The question is which of 11 crystals that contain oxygen has a density of 5.41 g/cm³, within 0.20 g/cm³. I calculate the density with PBE in the unnamed plane-wave code, one candidate at a time. Known values of the mean atomic mass for all candidates:

<table>
<tr><th>candidate</th><th>mean atomic mass (u)</th></tr>
<tr><td>SrZr2O3 (P4/mmm)</td><td>53.01</td></tr>
<tr><td>InBi3O (P4/nmm)</td><td>151.55</td></tr>
<tr><td>Bi2Te2O (R-3m)</td><td>137.83</td></tr>
<tr><td>Li2Hf2O (P6/mmm)</td><td>77.37</td></tr>
<tr><td>Te4O (P-43m)</td><td>105.28</td></tr>
<tr><td>GeSn2O3 (Pmn2_1)</td><td>59.67</td></tr>
<tr><td>RbGaAsO4 (F-43m)</td><td>42.02</td></tr>
<tr><td>Cd3HgO4 (P4/mmm)</td><td>75.23</td></tr>
<tr><td>Mg7O (P6/mmm)</td><td>23.27</td></tr>
<tr><td>As2CO3 (P4/mmm)</td><td>34.98</td></tr>
<tr><td>InO (P6/mmm)</td><td>65.41</td></tr>
</table>

Among crystals that contain oxygen, a higher mean atomic mass has mostly gone with a higher density in earlier results, so I chose the next candidate on that basis.

1. The first candidate is Bi2Te2O, with a density of 8.25 g/cm³.
2. That is too high, so the next candidate should have a lower mean atomic mass. I chose Te4O, whose mean atomic mass is 105.28 u. It gives 7.07 g/cm³.
3. A straight line through the last two results puts the target at a mean atomic mass of about 59.49 u. Of the remaining candidates, GeSn2O3 comes nearest (59.67 u), and it gives 5.45 g/cm³.

That is within tolerance of the target, so this is the crystal the search was for.